# Search over share of In replaced by Sc for a target linear thermal expansion coefficient at 300 K of NaInS2 (R-3m)

For NaInS2 (R-3m), the question is which share of In replaced by Sc gives a linear thermal expansion coefficient at 300 K of 17.76 ×10⁻⁶/K within 0.10 ×10⁻⁶/K. Each run is a PBEsol calculation in VASP. The answer is limited to the computed settings, which are 0, 33.3, 66.7 and 100 %.

The search begins at 0 % with a result of 18.07 ×10⁻⁶/K. A value above the target at the end of the range leaves only one direction open. The run with 66.7 % comes next and gives 17.10 ×10⁻⁶/K. By linear estimate from the last two runs, the target lies near 21 %. The run at 33.3 %, the closest setting available, gives 17.52 ×10⁻⁶/K. Between the neighbouring settings 0 % and 33.3 %, the result crosses the target of 17.76 ×10⁻⁶/K, but both values miss the tolerance. Closest is 33.3 %, giving 17.52 ×10⁻⁶/K. A straight line through the two results meets the target at roughly 19 %.